Volume per atom of TaNbAsP (Pmm2) as a function of strain along [010] under uniaxial stress

The volume per atom of TaNbAsP (Pmm2) was to be brought to 16.369 Å³, within 0.007 Å³, by choice of the strain along [010] under uniaxial stress. The runs used PBEsol in Quantum ESPRESSO. Only the settings -1.6, -0.8, 0, +0.8 and +1.6 % were available for the runs.

The search began at 0 %, which gave 16.299 Å³. So far the value had been too low. It is known that stretching a crystal usually gives it more volume. On that basis +0.8 % was chosen next, and it gave 16.335 Å³.

A linear estimate from the last two runs put the target at about +1.56 %. The run was made at +1.6 %, the nearest available, and gave 16.372 Å³. This was within the tolerance, and the search ended after three runs.